Here is the search for a transverse speed of sound of 3.99 km/s, within 0.07 km/s, among 12 crystals of space group P-31m that contain oxygen. Each candidate was calculated in turn with PET-OMat-S in UPET 0.3.1.

I have listed the volume per atom for every candidate below, as known from earlier calculations.

| candidate | volume per atom (Å³) |
|---|---|
| La2MoO6 | 14.88 |
| SrAs2O6 | 12.98 |
| CdBi2O6 | 14.94 |
| Al2MoO6 | 9.55 |
| CaIr2O6 | 13.32 |
| CdAs2O6 | 11.64 |
| SrPd2O6 | 14.30 |
| Tl2MoO6 | 13.25 |
| SrNi2O6 | 12.57 |
| SrPt2O6 | 14.61 |
| CaAs2O6 | 11.99 |
| CaRh2O6 | 12.99 |

Among crystals of space group P-31m that contain oxygen, a larger volume per atom has mostly gone with a lower transverse speed of sound in earlier results. That steered which candidate I picked next. Tl2MoO6 came first and gave 2.55 km/s. With the result too low, CdAs2O6 came next because of its smaller volume per atom (11.64 Å³). It gave 3.23 km/s. Drawing a straight line through the last two points suggests a volume per atom of roughly 9.84 Å³. The closest remaining candidate is Al2MoO6, at 9.55 Å³, which gave 5.79 km/s. Unfortunately, the search ended without finding it. What the results and the search rule point to is a volume per atom between 9.55 Å³ and 11.64 Å³, and there is no untested candidate left in that range. The closest value was that of CdAs2O6, at 3.23 km/s.